The question is which of 11 crystals that contain aluminium has an elastic constant C12 of 110.46 GPa, within 4.00 GPa. The elastic constant C12 is calculated for one candidate at a time with r2SCAN in VASP 6.6.1.

Each candidate has a formation energy from earlier calculations. These values are collected in the table.

```
candidate      structure  formation energy (eV/atom)
AlInP2              P3m1                      −0.521
AlAs           NiAs type                      −0.315
Al2Cu       antifluorite                      −0.206
AlN          zinc blende                      −1.668
AlN             wurtzite                      −1.693
AlGaIn2As4         P-4m2                      −0.449
InAlN2              P3m1                      −0.778
LuAl2        cubic Laves                      −0.551
Al4SeC2S             I-4                      −0.675
Al6SbAs5            P3m1                      −0.544
AlCuTe2            I-42d                      −0.431
```

The choice of candidate follows a rule for crystals that contain aluminium. In earlier results, a higher formation energy mostly came with a lower elastic constant C12.

First, AlN (wurtzite) is calculated. It gives 139.51 GPa. This is above the target. The next candidate should have a higher formation energy. The choice is AlN (zinc blende) (−1.668 eV/atom), which gives 163.26 GPa. The step to AlN (zinc blende) went the wrong way. The rule of thumb does not always hold. The formation energy is one factor among others. We need to bring the value down, so the next crystal should have a higher formation energy. We pick InAlN2 (−0.778 eV/atom) and get 111.48 GPa. The crystal matches the target within the tolerance. No further candidates are needed.